## Search over biaxial strain in the (110) plane for a target density in Al2NiRu (P4/mmm)

Using RPBE in SIESTA 5.4.2, we searched for the biaxial strain in the (110) plane that brings the density of Al2NiRu (P4/mmm) to 6.665 g/cm³, with a tolerance of 0.010 g/cm³. Only the settings -1, 0, +1 and +2 % were available for runs, and no values between them have been computed.

The search opened with a run at 0 %, which gave 6.766 g/cm³.

Since stretching a crystal usually lowers its density, and the value found so far was too high, the search shifted to +1 %, where the result was 6.670 g/cm³. The result matches the target of 6.665 g/cm³ within the tolerance, and with two runs made the search was finished.